**Density of crystals that contain tin: locating a target value**

Problem: which of 15 crystals that contain tin has a density of 10.3 g/cm³, within 0.3 g/cm³? The density is calculated with WC in SIESTA 5.4.2, one candidate at a time. The following table lists the mean atomic mass of the candidates, which is known beforehand.

| candidate | structure | mean atomic mass (u) |
|---|---|---|
| SnO | rock salt | 67.4 |
| SnPb2O6 | C2/m | 69.9 |
| SnBiF | P-6m2 | 115.6 |
| Cu3Sn | Fm-3m | 77.3 |
| Si3Sn | Pmma | 50.7 |
| Ba2SnPbO6 | P4/mmm | 69.7 |
| Sn5Se2S3 | R-3m | 84.8 |
| Ti2SnO6 | C222 | 34.5 |
| Ti4Sn2CN | P-3m1 | 56.9 |
| ZnAg2SnS4 | I-42m | 66.0 |
| Si3Sn | P-4m2 | 50.7 |
| AlSn | NiAs type | 72.8 |
| SiSn | Pmma | 73.4 |
| Si3SnO8 | Fmm2 | 27.6 |
| Cu2AgPd3Sn2 | Pm | 99.0 |

For crystals that contain tin, earlier results indicate that the density is mostly higher where the mean atomic mass is higher. The choice of candidates follows this trend.

ZnAg2SnS4 is calculated first and gives 4.8 g/cm³. The value is below the target. The next candidate, Cu2AgPd3Sn2, has a higher mean atomic mass of 99.0 u and yields 10.5 g/cm³. The tolerance is met, and the search ends with this crystal.